### The strain along [110] under uniaxial stress that gives SnPb3Te3Se (P4/mmm) a chosen density

The task is to find the strain along [110] under uniaxial stress that brings the density of SnPb3Te3Se (P4/mmm) to 8.161 g/cm³, within 0.008 g/cm³. Each run uses LDA in CP2K. Runs are possible at -1, -0.5, 0, +0.5 and +1 % only.

A first run at 0 % returns 8.202 g/cm³.

The value so far is too high. Since stretching a crystal usually lowers its density, the search moves to +1 %, which gives 8.128 g/cm³.

A straight line through the two latest results meets the target near +0.55 %. The closest available setting is +0.5 %, which gives 8.165 g/cm³.

The value falls within the tolerance of the target, which ends the search.